The objective was a volume per atom of 21.596 Å³ (tolerance 0.010 Å³) for CdSiP2 (I-42d), adjusted through the strain along [110] under uniaxial stress. Runs were done in UPET with PET-OMat-S. Only the settings -2.4, -1.6, -0.8 and 0 % were available for runs.

At 0 %, the initial run yielded 21.669 Å³. The last result was too high. The next setting, -0.8 %, was chosen on the side indicated by the fact that stretching a crystal usually gives it more volume. It gave 21.593 Å³. The tolerance was met, and the search ended here.